**Matching a set mean nearest-neighbour distance for WS2 (single layer) by varying the strain along a shortest lattice vector under uniaxial stress**

At which strain along a shortest lattice vector under uniaxial stress does the mean nearest-neighbour distance of WS2 (single layer) come to 2.4442 Å, within 0.0008 Å? Calculations with PBE, run in Quantum ESPRESSO, are used to find out. Runs can be carried out at 0, +1.5, +3 and +6 %, and nowhere in between.

The initial calculation, at 0 %, returns 2.4288 Å. At this stage the result is too low. It is known that stretching a crystal usually moves its atoms apart, so the search moved to +1.5 %, which gave 2.4330 Å. The last two runs, joined by a straight line, reach the target at approximately +5.5 %. The next run is therefore at +6 %, which gives 2.4444 Å. That is close enough to the target of 2.4442 Å, and the search stops after three runs.